# Finding the biaxial strain in the (010) plane at which NbWMo2Se8 (Pmm2) attains a target in-plane stress

Calculations with the unnamed plane-wave code at the r2SCAN+D3(BJ) level were used to find the biaxial strain in the (010) plane for which the in-plane stress of NbWMo2Se8 (Pmm2) lies within 0.3 GPa of -3.6 GPa. Only a fixed set of settings could be run, namely -1.5, -0.75, +0.75 and +1.5 %.

The first run, at -0.75 %, gave -1.7 GPa. It is known that more stretching needs more tensile stress. Because the current value was too high, this pointed to -1.5 % as the next setting, and the run there gave -3.5 GPa. This is within the tolerance, so the search ended there after two runs.